## Finding a crystal with a chosen volume per atom among crystals that contain oxygen

We search 14 crystals that contain oxygen for a volume per atom of 12.06 Å³. The tolerance is 0.20 Å³. Candidates are calculated one at a time with PBE+U in VASP. We already know the mean atomic mass of every candidate. It is listed below:

| candidate | mean atomic mass (u) |
|---|---|
| TaCr3O8 (Pc) | 39 |
| LiCo2SbO4 (P4/nmm) | 39 |
| Nb2Co3O8 (C2/c) | 38 |
| LaVO4 (I4_1/amd) | 42 |
| TiFeO2F2 (C2/c) | 29 |
| LiLa4VO8 (Cmmm) | 53 |
| Ba3MnHgO6 (R-3c) | 69 |
| KCoPbO4 (Pnma) | 53 |
| Lu3VO7 (C222_1) | 63 |
| LiTiNiO4 (C2/c) | 25 |
| Zn2Cr3FeO8 (C2/m) | 34 |
| Sr2V4O9F2 (C2/m) | 33 |
| TlFeSi3O8 (P-1) | 36 |
| CaV3O6 (R3m) | 29 |

Earlier results on crystals that contain oxygen help here. Where the mean atomic mass is higher, the volume per atom is mostly larger. The next candidate is chosen on this basis.

We start with LaVO4. The result is 15.62 Å³. Too high. The next choice is TiFeO2F2, whose mean atomic mass is lower, at 29 u. Its result is 11.94 Å³. This crystal is the one sought. The search took two runs.